Search over share of Hf replaced by W for a chosen distance to the site's neighbours of YZrHf2 (Pmm2)

This search looks for the share of Hf replaced by W at which the distance to the site's neighbours of YZrHf2 (Pmm2) hits 3.204 Å to within 0.003 Å, using r2SCAN as implemented in the unnamed plane-wave code. Only 0, 6.25, 12.5 and 25 % are available as settings for a run.

We start at 6.25 % and get 3.211 Å.

Too high, but one point says nothing about the direction. A second run at 12.5 % gives 3.203 Å.

The result lies within the tolerance, and we stop the search at this point.